The question taken up next concerns NbPt6Mo (P-6m2): which strain along [0001] under uniaxial stress gives it a transverse strain of -0.559 %, to within 0.060 %? It is settled by calculations with optB88-vdW in VASP 6.6.1. Calculations are available at -2, -1, +1 and +2 % and at no other settings.

We begin at +1 %, where the calculation yields -0.278 %.

With the current result too high, the next step follows from the fact that a crystal that is stretched in one direction usually shrinks across it. That step is +2 %, and its value is -0.538 %. Here the result agrees with the target of -0.559 % to within the tolerance, and the search closes after two runs.